The question here is at which biaxial strain in the (0001) plane the mean nearest-neighbour distance of Nb2N (P-31m) reaches 2.129 Å, to within 0.002 Å. We answer it with PET-OMAD-S calculations in UPET. Only a fixed set of settings is available for the runs, namely -2.4, -1.2, 0, +1.2 and +2.4 %.

At +1.2 %, the starting point, the calculation yields 2.156 Å. The result so far is too high. Since stretching a crystal usually moves its atoms apart, the next setting should lie on the side that corrects this, so we ran -1.2 %, which gave 2.137 Å. From a linear estimate based on the last two runs, about -2.2 % should reach the target. The closest setting available is -2.4 %, giving 2.129 Å. This meets the target within the tolerance, and the search stops here. All together, three runs were made.